The question is which share of Te replaced by S gives AgInTe2 (I-42d) a lattice parameter a of 5.91 Å, with a tolerance of 0.03 Å. PET-MAD-S 1.6 calculations in UPET settle it. The choice is limited to 0, 25, 75 and 100 %, since calculations are possible at these settings and at no others.

At 25 %, the first calculation gives 6.35 Å. That lies above the target. To find the direction, a second run is made at 0 %, and it gives 6.53 Å. A straight line through the last two runs reaches the target at about 86 %. The nearest available setting, 75 %, gives 6.04 Å. The last two runs, joined by a straight line, point to about 95 %. At 100 %, the nearest available setting, the result is 5.91 Å. This is within the tolerance. The search is complete after four runs.